This search covers 11 films that contain nitrogen. It looks for an electron affinity of 2.212 eV, within 0.100 eV. Each run is a PBE calculation in SIESTA for a single candidate. Structures were not relaxed in this step. They had been relaxed beforehand with PBEsol.

Known values of the band gap from earlier calculations are listed for all candidates.

<table>
<tr><th>candidate</th><th>crystal structure</th><th>film</th><th>band gap (eV)</th></tr>
<tr><td>Y2Al5In3N10(11-20)</td><td>–</td><td>8 Å, Y at the surface</td><td>1.61</td></tr>
<tr><td>Mg2SiSnN4(100)</td><td>I-4</td><td>11.8 Å</td><td>0.22</td></tr>
<tr><td>Sc2GaN3(10-10)</td><td>P-3m1</td><td>10.8 Å</td><td>1.06</td></tr>
<tr><td>ScAl2N3(10-10)</td><td>–</td><td>8 Å, Sc at the surface</td><td>1.94</td></tr>
<tr><td>NaScZn4N4(100)</td><td>P2/m</td><td>5.8 Å</td><td>1.15</td></tr>
<tr><td>Si3N4(0001)</td><td>P6_3/m</td><td>4.4 Å</td><td>1.20</td></tr>
<tr><td>ScInN2(110)</td><td>P4/mmm</td><td>9.1 Å</td><td>0.18</td></tr>
<tr><td>AlGa2As2N(100)</td><td>Imm2</td><td>3.7 Å</td><td>0.45</td></tr>
<tr><td>AlGaAsN(11-20)</td><td>P3m1</td><td>5.3 Å</td><td>0.58</td></tr>
<tr><td>YSc2In2N5(010)</td><td>Immm</td><td>9.3 Å</td><td>1.42</td></tr>
<tr><td>Al2BN3(10-10)</td><td>–</td><td>8 Å, B at the surface</td><td>3.35</td></tr>
</table>

For films that contain nitrogen, earlier results link the band gap to the electron affinity. A larger band gap mostly means a smaller electron affinity. Candidates are chosen accordingly. First, AlGa2As2N(100) is tried. Its electron affinity is 4.296 eV. The last result is too high. A crystal with a larger band gap is next. This is Y2Al5In3N10(11-20), with a band gap of 1.61 eV. It gives 1.768 eV. The last two results define a straight line. It reaches the target near a band gap of 1.41 eV. YSc2In2N5(010) is the nearest candidate left, at 1.42 eV. It gives 2.210 eV. This crystal matches the target of 2.212 eV. The search is complete after three runs.